The aim was a density of 3.83 g/cm³ for AgF (rock salt), with a tolerance of 0.20 g/cm³, reached by varying the share of Ag replaced by Na. All runs were done in UPET at the PET-MAD-S 1.6 level. Runs were available for 0, 25, 50, 75 and 100 %, and only for these.

The first run, at 25 %, gave 6.02 g/cm³. The first value exceeded the target, and a second run at 50 % was needed to find the direction. It gave 4.99 g/cm³. From the last two runs, a linear estimate placed the target near 78 %. Since 75 % was the closest available setting, it was used, giving 3.95 g/cm³. The search ended here, since the result was within the tolerance.

The table below lists each run described above, in chronological order.

\begin{tabular}{lr}
\hline
share replaced (\%) & density (g/cm³) \\
\hline
25 & 6.02 \\
50 & 4.99 \\
75 & 3.95 \\
\hline
\end{tabular}